### Matching a formation energy specification within crystals that contain gallium

To find which of 11 crystals that contain gallium reaches a formation energy of −0.34 eV/atom (within 0.04 eV/atom), candidates were run one by one with LDA in VASP.

For each candidate, the volume per atom is already known from earlier calculations:

```
candidate          volume per atom (Å³)
GaSi (rock salt)                   16.8
AlGaInN3 (P2_1)                    12.0
GaIn3Se4 (I-42m)                   24.6
Ga3In2BSb6 (P3m1)                  28.0
GaAgSO (R3m)                       13.7
AlGa3AsPN2 (Cm)                    15.3
Ti2AlGa (Pmm2)                     15.0
ScGaInN3 (C2/m)                    10.9
Al2GaInSe6 (R3)                    21.3
AlGaIn4As6 (Cm)                    25.7
GaSb7As8 (Pm)                      23.9
```

Within crystals that contain gallium, the volume per atom and the formation energy have tended to rise together: those with a larger volume per atom mostly have a higher formation energy. This informs the choice. Run 1: AlGaInN3, with −0.91 eV/atom. Too low. Moving to a larger volume per atom, the next candidate is Al2GaInSe6 (21.3 Å³), which gives −0.63 eV/atom. The value is below target. A larger volume per atom should help, so GaIn3Se4 (volume per atom 24.6 Å³) was run next and gives −0.43 eV/atom. A straight line through the last two results puts the target at a volume per atom of about 26.1 Å³. Of the remaining candidates, AlGaIn4As6 comes nearest (25.7 Å³), and it gives −0.25 eV/atom. Search status: closed without a match. Based on the results so far and the rule guiding the search, the wanted crystal should have a volume per atom between 24.6 Å³ and 25.7 Å³. None of the untried candidates falls in that range. The closest result was that of GaIn3Se4, at −0.43 eV/atom.